At what biaxial strain in the (0001) plane does Si7SnC8 (P3m1) reach a strain normal to the plane of -0.345 %, within 0.030 %? I worked it out with PBE calculations in Quantum ESPRESSO 7.5. My runs are limited to -1.6, -0.8, +0.8 and +1.6 %, with nothing in between.

First I tried -0.8 %. That gives 0.162 %. The current value is too high. I went to +1.6 % because a crystal that is stretched in a plane usually gets thinner across it, and that run returned -0.329 %. With -0.329 % at +1.6 %, the target of -0.345 % is met after two runs.